Locating a required mean nearest-neighbour distance among crystals of space group Fmmm

Target: a mean nearest-neighbour distance of 2.7469 Å ± 0.0100 Å. Candidates: 15 crystals of space group Fmmm. Method: PET-OMAD-S, UPET, one candidate per run. The candidates with their known mean atomic mass are as follows.

```json
[
  {"candidate": "VW4", "mean atomic mass (u)": 157},
  {"candidate": "Pt6Si2Ge", "mean atomic mass (u)": 144},
  {"candidate": "HgSi4", "mean atomic mass (u)": 63},
  {"candidate": "WMo4", "mean atomic mass (u)": 114},
  {"candidate": "TaW2", "mean atomic mass (u)": 183},
  {"candidate": "W4Mo", "mean atomic mass (u)": 166},
  {"candidate": "W3Mo2", "mean atomic mass (u)": 149},
  {"candidate": "TiW2", "mean atomic mass (u)": 139},
  {"candidate": "Nb3W2", "mean atomic mass (u)": 129},
  {"candidate": "CsK3Pd2Cl8", "mean atomic mass (u)": 53},
  {"candidate": "TaW2Si6", "mean atomic mass (u)": 80},
  {"candidate": "NbW2Si6", "mean atomic mass (u)": 70},
  {"candidate": "CaCu2Si2", "mean atomic mass (u)": 45},
  {"candidate": "SnBi2Te4", "mean atomic mass (u)": 150},
  {"candidate": "LaCu2Si2", "mean atomic mass (u)": 64}
]
```

For crystals of space group Fmmm, previous results show that the mean nearest-neighbour distance is mostly larger where the mean atomic mass is higher. The next candidate is chosen with this in mind.

The calculation of SnBi2Te4, as first candidate, yields 3.0801 Å. Above target. Next: CaCu2Si2, lower mean atomic mass (45 u). Result: 2.5085 Å. The last two results, taken on a straight line, point to a mean atomic mass of about 89 u. The next candidate is therefore TaW2Si6 (80 u), giving 2.6202 Å. Linear estimate from the last two results: a mean atomic mass of about 120 u. The closest candidate left is WMo4, at 114 u, which gives 2.7104 Å. A straight line through the last two results puts the target at a mean atomic mass of about 128 u. Of the remaining candidates, Nb3W2 (129 u) comes nearest, and it gives 2.7443 Å. The crystal sought has thus been found, and the search is complete.